## Determination of the pressure at which Zn3Cd2Te4Se (R3m) attains a given density

Calculations with Stillinger-Weber in LAMMPS are used to determine the pressure at which the density of Zn3Cd2Te4Se (R3m) equals 5.835 g/cm³, within 0.010 g/cm³. Calculations can be carried out at the following settings only: 0, 0.5, 1, 1.5 and 2 GPa.

At 1.5 GPa, the calculation yields 5.896 g/cm³.
It is known that pressure raises the density. With the current value too high, the setting is therefore moved to 1 GPa, and 5.841 g/cm³ is obtained.
The result agrees with the target within the tolerance, so the search is stopped after two runs.